Calculations with LDA in the unnamed plane-wave code were made, one candidate at a time, to find which of 8 crystals that contain tantalum had an elastic constant C11 of 666.5 GPa within 10.0 GPa. Values of the volume per atom from earlier calculations are given below for all candidates.

```
candidate   structure  volume per atom (Å³)
Ta2VN3            R32                  9.75
NaTaNbCuO6         R3                 10.96
Rb2TaNbO6      P4/mmm                 12.72
TaC             P-62m                 11.67
CsRb2TaO8       I-42m                 16.14
TaP             P-62m                 17.19
Na2TaNbO6      P4/mmm                 12.00
TaCu          WC type                 14.53
```

Previous results for crystals that contain tantalum indicated that the elastic constant C11 mostly fell as the volume per atom rose, those with a larger volume per atom having a lower elastic constant C11. The search followed this.

1. For TaCu, the first candidate, the elastic constant C11 came out as 265.6 GPa.
2. The value was below the target. A smaller volume per atom was needed, and Ta2VN3, at 9.75 Å³, gave 670.2 GPa.

This was the crystal that was sought, and the search stopped after two runs.